## Si3N4 (I-43d): adjusting the biaxial strain in the (111) plane to set the strain normal to the plane

To find the biaxial strain in the (111) plane at which Si3N4 (I-43d) has a strain normal to the plane of -0.559 % (within 0.100 %), I ran PET-OMAD-S calculations in UPET. The set of possible settings is fixed: -2.4, -1.2, +1.2 and +2.4 %.

I started at -1.2 %, which gives 0.536 %. So far the value is too high. The next setting follows from the fact that a crystal that is stretched in a plane usually gets thinner across it, which points to +2.4 %. Its result is -1.011 %. A linear estimate from the last two points puts the target near +1.3 %. The closest setting that can be run is +1.2 %, and it gives -0.536 %. This is within tolerance: -0.536 % at +1.2 %, against a target of -0.559 %, reached in three runs.